The band gap of In2O3 (Pbcn) depends on the biaxial strain in the (001) plane. We look for the biaxial strain in the (001) plane that gives 0.81 eV, within 0.01 eV. For this we run LDA calculations in SIESTA 5.4.2. The atomic positions and cells had already been relaxed with r2SCAN. Settings in between cannot be run. The allowed settings are 0, +0.5, +1 and +1.5 %.

At +1.5 %, the first run gives 0.72 eV. The first run was made at an extreme setting. Its result was too low. That leaves only the settings on one side. The next choice is +1 %, which gives 0.77 eV. A linear estimate from the last two runs points to about +0.60 %. We take the nearest setting, +0.5 %. The result is 0.81 eV. The tolerance is met. The search took three runs in total.